Question: which of the 12 point defects in crystals that contain germanium has a maximum gap near the Fermi level of 0.6 eV, within 0.1 eV? The maximum gap near the Fermi level is calculated with PBEsol in Quantum ESPRESSO, one candidate at a time. Earlier calculations give the following values of change in volume per atom for the candidates.

```
candidate  crystal structure                      defect  change in volume (%)
Si3GeO8                 Immm  Bi-doped, cell of 36 atoms                 7.280
SiGeO4                Pmn2_1                     6.25% N                 0.787
SiGe5N8                   Pm                      10% Al                 0.353
Cd4SiGeO8               P3m1                     12.5% F                 4.730
TiGeO4                  Cmmm                    12.5% In                 2.122
Hf2GeO6                 C222   B-doped, cell of 36 atoms                -5.169
GeSnO4                  Cmmm  Cl-doped, cell of 24 atoms                 7.305
Ge3N4                  I-43d   C-doped, cell of 28 atoms                 1.039
Mg2TiGeO6                 R3  Sb-doped, cell of 40 atoms                 3.505
Hf3Ge3N8                  R3   C-doped, cell of 28 atoms                 1.457
GeSn3O8                 Pmmm  Bi-doped, cell of 24 atoms                 3.482
GeO2                    Pbcn  Si-doped, cell of 24 atoms                -2.178
```

The choice is guided by earlier results for point defects in crystals that contain germanium, in which those with a larger change in volume per atom mostly have a smaller maximum gap near the Fermi level.

1. For Bi-doped GeSn3O8, the first candidate, the maximum gap near the Fermi level is 1.1 eV.
2. Too high, so a crystal with a larger change in volume per atom is next: Cd4SiGeO8 with 12.5% F, with change in volume per atom 4.730 %. It gives 0.6 eV.

The target is 0.6 eV, and this crystal meets it. Total: two runs.